Question: what biaxial strain in the (001) plane gives Ag5PS4I2 (Amm2) a maximum zone-centre phonon frequency without LO shift of 484.7 cm⁻¹, within 0.9 cm⁻¹? The runs below use PBEsol as implemented in the unnamed code. Runs are available at -1, 0, +1 and +2 % and at no other settings.

My first run is at −1 %. It gives 502.6 cm⁻¹. My first run used the setting at one end of the range, and its result came out too high. That leaves only settings on one side, so I ran +1 % next, which gives 490.5 cm⁻¹. From a straight line through the last two points, the target lies at roughly +2.0 %. I use +2 % and get 484.1 cm⁻¹. The value is close enough to 484.7 cm⁻¹, so I end the search after three runs.